A crystal with a chosen band gap among crystals of space group R3

Which of 10 crystals of space group R3 has a band gap of 3.1 eV, within 0.1 eV? The band gap was calculated with PW91 in FLEUR, one candidate at a time. Structures were relaxed with PBE first, and the properties were then calculated on those fixed structures with a different method.

For each candidate the mean atomic mass is already known. It is listed here.

\begin{tabular}{lr}
\hline
candidate & mean atomic mass (u) \\
\hline
AlGaIn2S6 & 51.9 \\
ScAl2InO6 & 31.0 \\
TaWMoN3 & 83.8 \\
Sc2AlBiO6 & 42.2 \\
Co3IrSi4 & 60.2 \\
SiGe & 50.4 \\
LuSc2AlO6 & 38.8 \\
ScGa3O6 & 35.0 \\
AlGa3O6 & 33.2 \\
Li2TaNbO6 & 38.4 \\
\hline
\end{tabular}

Within crystals of space group R3, the mean atomic mass and the band gap have mostly moved in opposite directions in earlier results: a higher mean atomic mass, a smaller band gap. That helps decide where to look.

1. A first calculation for ScAl2InO6 yields a band gap of 3.4 eV.
2. That is too high, so a crystal with a higher mean atomic mass comes next: AlGa3O6, with a mean atomic mass of 33.2 u. It gives 3.1 eV.

That matches the target of 3.1 eV, and the search ends with this crystal.